The aim is the share of As replaced by P at which the lattice parameter b of NbAs2 (C2/m) comes to 3.300 Å, within 0.006 Å. The runs use PBEsol in VASP 6.6.1. No setting other than 0, 25, 50, 75 and 100 % can be run.

The search starts at 25 %, which gives 3.338 Å. The value lies above the target. With one point the direction is unknown, so a second run follows at 75 %, giving 3.264 Å. The linear estimate from the last two runs is about 51 %. The closest setting available is 50 %, which gives 3.300 Å. The value falls within the tolerance, and no further runs are needed.